Question: which of 13 crystals of two elements reaches a density of 10.519 g/cm³, within 0.400 g/cm³? I answer it one calculation at a time, with PBE in Quantum ESPRESSO 7.5.

I already have the mean atomic mass for each candidate. It is listed here:

```
candidate         mean atomic mass (u)
NiPd (CsCl type)                 82.56
SiGe2 (fluorite)                 57.78
NbW (Imma)                      138.37
Li3Bi (P6_3/mmc)                 57.45
Ta2N (P-31m)                    125.30
PtBi4 (P4/nbm)                  206.20
Ba2Sn (Pnma)                    131.12
SbO (Pm-3m)                      68.88
LiAl (Fd-3m)                     16.96
AlN (P6_3/mmc)                   20.49
SiGe2 (P3m1)                     57.78
TiCo (CsCl type)                 53.40
AuSn (NiAs type)                157.84
```

Previous results for crystals of two elements link mean atomic mass and density. Those with a higher mean atomic mass mostly have a higher density, and I choose on that basis.

I start with AuSn. Its density comes out at 10.957 g/cm³.

That is above the target. Next is NbW, with a lower mean atomic mass of 138.37 u. Result: 13.544 g/cm³.

Against expectation, NbW ends up further from the target. Other things besides the mean atomic mass matter. I carry on. Since the result is too high, NiPd, whose mean atomic mass is lower at 82.56 u, was calculated next, giving 10.305 g/cm³.

That is the crystal sought. I needed three runs to find it.